At which biaxial strain in the (0001) plane does the elastic constant C11 of InAlN2 (R3m) reach 272.4 GPa, within 1.0 GPa? We answer this with calculations using PBEsol in Quantum ESPRESSO 7.5. Runs are available at -1, -0.5, 0, +0.5 and +1 % and at no other settings.

We start at 0 % and get 278.0 GPa. The value is above the target, but a single run does not show the direction. A second run at -1 % gives 290.4 GPa. The straight line through our last two points crosses the target near +0.45 %. Running at +0.5 %, the closest setting, gives 271.9 GPa. This is within the tolerance of the target, so the search ends here after three runs.